## Screening crystals that contain nickel by volume per atom

Which of 13 crystals that contain nickel has a volume per atom of 13.890 Å³, within 0.200 Å³? We calculated the volume per atom one candidate at a time with r2SCAN in the unnamed plane-wave code.

The table gives the known mean atomic mass of every candidate.

```
candidate        structure  mean atomic mass (u)
Al3Ni2Ag            P4/mmm                  51.0
LiNi2Sn            Heusler                  60.8
CoNiAsP              P-3m1                  55.9
Ni4Pd4Si5Ge3            Pm                  63.7
NiAgPd4Sn2            Pmmm                 103.7
Ni3S2                  R32                  48.0
MnNi2P             Heusler                  50.8
La2GaNi8Cu           P-6m2                  73.4
LuNiSb        half-Heusler                 118.5
Zr3TiNi4Ge4          P-43m                  70.6
Al2Ni5Pd            I4/mmm                  56.7
NiPbO2                Cmcm                  74.5
NiPdSn              I4/mmm                  94.6
```

For crystals that contain nickel, earlier results show a larger volume per atom mostly where the mean atomic mass is higher, so this trend guides the search.

Starting with MnNi2P, we obtain 11.309 Å³.

Since the result is too low, we chose NiPbO2, whose mean atomic mass is higher at 74.5 u, and obtained 15.415 Å³.

A linear estimate from the last two results points to a mean atomic mass of about 65.7 u. Among those left, Ni4Pd4Si5Ge3 (63.7 u) is closest, with a result of 13.863 Å³.

With this the target of 13.890 Å³ is met within the tolerance, and this crystal is the answer.